For LaAlO3 (R-3c), we search for the biaxial strain in the (10-10) plane that brings the density to 6.453 g/cm³. A result within 0.020 g/cm³ counts as a match. The method is PBEsol, and the program is VASP. The runs are limited to -1, 0, +1 and +2 %.

The first result, at 0 %, is 6.583 g/cm³. The result was too high, so the setting had to change. From physics, stretching a crystal usually lowers its density. This points to +1 %, which gave 6.511 g/cm³. A straight line through the last two runs reaches the target at about +1.8 %. The nearest setting we can use is +2 %. It gives 6.419 g/cm³. The settings +1 % and +2 % are neighbours. The target of 6.453 g/cm³ lies between their results. Neither result is within the tolerance. The closest one is +2 %, with 6.419 g/cm³. A straight line between the two results reaches the target at about +1.6 %.